Selection of a crystal by density from crystals of three elements

The aim was to find which of 8 crystals of three elements had a density of 5.497 g/cm³, within 0.100 g/cm³. The density was calculated with TPSS in VASP 6.6.1, one candidate at a time. The mean atomic mass was already known for every candidate, as listed below.

| candidate | mean atomic mass (u) |
|---|---|
| BaTiO3 (cubic perovskite) | 47 |
| LiZnAs (half-Heusler) | 49 |
| Ga2InN3 (P3m1) | 49 |
| Mg3CdS4 (Cm) | 39 |
| CuPF4 (R-3m) | 28 |
| Ga3AlAs4 (P-43m) | 67 |
| Tl3AsSe3 (R3m) | 132 |
| In5As4P (Cm) | 90 |

Earlier results for crystals of three elements had shown that those with a higher mean atomic mass mostly had a higher density. This guided the choice of candidates. The search started with LiZnAs, for which the result was 4.701 g/cm³. The value lay below the target. Ga3AlAs4, with a higher mean atomic mass of 67 u, was calculated next and gave 4.782 g/cm³. A result that low called for a higher mean atomic mass. The next candidate, In5As4P, with a mean atomic mass of 90 u, gave 5.242 g/cm³. This was too low, so a crystal with a higher mean atomic mass came next: Tl3AsSe3, with 132 u. It gave 7.428 g/cm³. After four runs, the search was closed with no crystal found. The guiding rule and the earlier results placed the mean atomic mass of the wanted crystal between 90 u and 132 u. No candidate left to try lay in this interval. The nearest value obtained was 5.242 g/cm³, for In5As4P.